Goal: find the strain along [100] under uniaxial stress that gives NiRuSiGe (Pmn2_1) a volume per atom of 13.23 Å³, to within 0.01 Å³. Method: r2SCAN in GPAW 26.7.0. Only -3, -2, -1 and 0 % can be used as settings.

First run: −1 %. Result: 13.36 Å³. We try −2 % next, because the value is too high and stretching a crystal usually gives it more volume. The run gives 13.30 Å³. A straight line through the last two runs reaches the target at about −3.2 %. The nearest available setting is −3 %. It gives 13.23 Å³. Close enough. The search stops after three runs.